This memo tracks a search: for Cd5PbSe4S2 (Cm), what strain along [010] under uniaxial stress brings the volume per atom to 28.591 Å³ within 0.010 Å³? Each run uses PBEsol in VASP. For this study, runs are limited to -1.5, -0.75, 0, +0.75 and +1.5 %, with nothing in between.

At 0 %, the first result is 28.486 Å³.

So far the result is too low. We know that stretching a crystal usually gives it more volume, so that points to +0.75 % as the next setting. It gives 28.546 Å³.

A straight line through the last two runs reaches the target at about +1.31 %. The nearest available setting is +1.5 %, which gives 28.598 Å³.

Good enough: it is inside the tolerance band around 28.591 Å³, so no further runs are needed.